The runs below search 9 crystals of space group P3m1 for one whose formation energy is −0.801 eV/atom, allowing 0.060 eV/atom either way. Each run covers one candidate and uses LDA in Quantum ESPRESSO. For each candidate, the volume per atom is already known from previous calculations. These values are listed below.

```
candidate  volume per atom (Å³)
AlGa2N3                   10.82
YScGaN3                   11.30
MoSi2C3                   10.88
Ge7C                      19.49
ScGa2N3                   11.98
SnGeSiC                   17.32
Nb4CN3                    10.65
Si2Ge2SnC                 18.88
NbCrGe                    14.99
```

Earlier results for crystals of space group P3m1 show that those with a larger volume per atom mostly have a higher formation energy. This guides the choice of candidates. Ge7C is calculated first, with a result of 0.348 eV/atom. To bring the result down, the search picks a crystal with a smaller volume per atom: NbCrGe (14.99 Å³). It gives 0.227 eV/atom. The last result is too high, so a crystal with a smaller volume per atom is next: Nb4CN3, whose volume per atom is 10.65 Å³. It gives −1.187 eV/atom. By a linear estimate from the last two results, the target corresponds to a volume per atom near 11.83 Å³. The closest remaining candidate is ScGa2N3 (11.98 Å³), which yields −1.104 eV/atom. The search ends here without a match. Judging by the results so far and by the rule that guided the search, the wanted crystal should have a volume per atom between 11.98 Å³ and 14.99 Å³, but none of the untried candidates lies in that range. The closest result was that of ScGa2N3, at −1.104 eV/atom.